### Finding the share of Sb replaced by P that gives GaSb (zinc blende) the wanted shear modulus

For GaSb (zinc blende), we search for the share of Sb replaced by P that gives a shear modulus of 31.8 GPa within 0.8 GPa, calculating each setting with PET-OMAD-S in UPET 0.3.1. Keep in mind that calculations are available only at 0, 25, 50, 75 and 100 %, so the answer has to be one of these settings.

Starting at 75 %, we find 40.7 GPa. This is too high, and one run does not tell us which way to go. A second run at 50 % gives 34.1 GPa.

Not far enough yet. A run further along, at 25 %, yields 29.9 GPa. The search ends without a match. The neighbouring settings 25 % and 50 % give results on either side of 31.8 GPa, and both fall outside the tolerance. Of the two, 25 % comes closest, at 29.9 GPa. Interpolating linearly between them puts the target at about 36 %.